# SnSeS (single layer): maximum zone-centre phonon frequency without LO shift as controlled by biaxial strain in its plane

Target: a maximum zone-centre phonon frequency without LO shift of 313.55 cm⁻¹ ± 1.00 cm⁻¹ for SnSeS (single layer). The setting varied is biaxial strain in its plane, and each run is a PBEsol calculation in GPAW. The available settings are limited to 0, +1, +2 and +3 %.

At 0 %, the starting point, the result is 326.81 cm⁻¹. The first run used a setting at one end of the available range, and its value was too high. Only settings on one side therefore remain, and the next is +1 %, which gives 320.11 cm⁻¹. A straight line through the last two runs reaches the target at about +2.0 %. The nearest available setting is +2 %, which gives 313.26 cm⁻¹. This meets the target within the tolerance, and the search finished after three runs.